# Screening films with (11-20) faces by electron affinity

We calculate the electron affinity of 15 films with (11-20) faces one after the other with PBEsol in SIESTA 5.4.2, until a value lies within 0.080 eV of 3.122 eV. Lattice parameters and atomic positions were fixed at the values from a PBE relaxation. Earlier calculations give the band gap of each candidate, listed below.

| candidate | crystal structure | film | band gap (eV) |
|---|---|---|---|
| BN(11-20) | wurtzite | 8.9 Å | 3.77 |
| Al2In3As4P(11-20) | R3m | 8.4 Å | 1.25 |
| CsKPtBr3Cl3(11-20) | R3m | 11.2 Å | 1.50 |
| ZnSiN2(11-20) | P3m1 | 4.6 Å | 1.19 |
| AlGa2As3(11-20) | P3m1 | 8.1 Å | 1.13 |
| MgZrN2(11-20) | R-3m | 6.4 Å | 1.66 |
| AlIn2Sb2As(11-20) | P3m1 | 9.0 Å | 0.96 |
| Si2Ge(11-20) | P3m1 | 7.9 Å, H-capped | 1.20 |
| Al3B2As3P2(11-20) | R3m | 7.5 Å | 0.81 |
| Al5As4P(11-20) | R3m | 8.0 Å | 1.16 |
| ZnSnN2(11-20) | R3m | 8.5 Å | 0.15 |
| Ga2In3AsP4(11-20) | R3m | 4.1 Å | 1.83 |
| SiSnC2(11-20) | P3m1 | 8.4 Å | 0.27 |
| Pb3Se2S(11-20) | P-3m1 | 8.7 Å | 1.22 |
| CaZn2Sb2(11-20) | P-3m1 | 4.5 Å | 1.51 |

Among films with (11-20) faces, a larger band gap has mostly gone with a smaller electron affinity in earlier results, and the search uses this as a guide.

1. First, SiSnC2(11-20) is calculated. Its electron affinity is 4.501 eV.
2. Since the value is above the target, the next candidate has a larger band gap: MgZrN2(11-20) at 1.66 eV, giving 2.095 eV.
3. A linear estimate from the last two results points to a band gap near 1.07 eV. The closest remaining candidate is AlGa2As3(11-20), at 1.13 eV, with 3.968 eV.
4. A straight line through the last two results puts the target at a band gap of about 1.37 eV. Of the remaining crystals, Al2In3As4P(11-20) comes nearest (1.25 eV) and gives 3.842 eV.
5. Above target, so the search moves to CaZn2Sb2(11-20), with a larger band gap (1.51 eV), and obtains 3.104 eV.

This value matches the target of 3.122 eV within the tolerance, so the search ends with this crystal.